The target is a maximum atomic spin moment of 3.59 μB, within 0.08 μB. There are 9 crystals of space group P-6m2 to choose from. Candidates are calculated one by one, using PBEsol in SIESTA 5.4.2.

Earlier calculations give the density of states near the Fermi level of each candidate. The table lists them.

```json
[
  {"candidate": "Y2MnCoO6", "DOS within 0.2 eV of the Fermi level (states/eV per atom)": 0.5},
  {"candidate": "Mn4HgPb", "DOS within 0.2 eV of the Fermi level (states/eV per atom)": 0.9},
  {"candidate": "Cr2SbTe", "DOS within 0.2 eV of the Fermi level (states/eV per atom)": 0.5},
  {"candidate": "Ca3VAs2C", "DOS within 0.2 eV of the Fermi level (states/eV per atom)": 0.6},
  {"candidate": "Co3Cu", "DOS within 0.2 eV of the Fermi level (states/eV per atom)": 1.0},
  {"candidate": "Mn2AlAs3", "DOS within 0.2 eV of the Fermi level (states/eV per atom)": 0.6},
  {"candidate": "InCo4Bi", "DOS within 0.2 eV of the Fermi level (states/eV per atom)": 1.8},
  {"candidate": "MnIn2FeO6", "DOS within 0.2 eV of the Fermi level (states/eV per atom)": 0.1},
  {"candidate": "Fe2CoPt", "DOS within 0.2 eV of the Fermi level (states/eV per atom)": 1.2}
]
```

Earlier results cover crystals of space group P-6m2. In them, the maximum atomic spin moment is mostly smaller where the density of states near the Fermi level is higher. This helps decide which candidate to try.

The first calculation is for Co3Cu. It gives a maximum atomic spin moment of 1.53 μB. That is too low. So the next crystal should have a lower density of states near the Fermi level. The choice is MnIn2FeO6, with a density of states near the Fermi level of 0.1 states/eV per atom. It gives 3.97 μB. The result is above the target. A crystal with a higher density of states near the Fermi level is needed. Y2MnCoO6 has a density of states near the Fermi level of 0.5 states/eV per atom, and it gives 3.57 μB. That is close enough to 3.59 μB. So this crystal is the answer. It took three runs.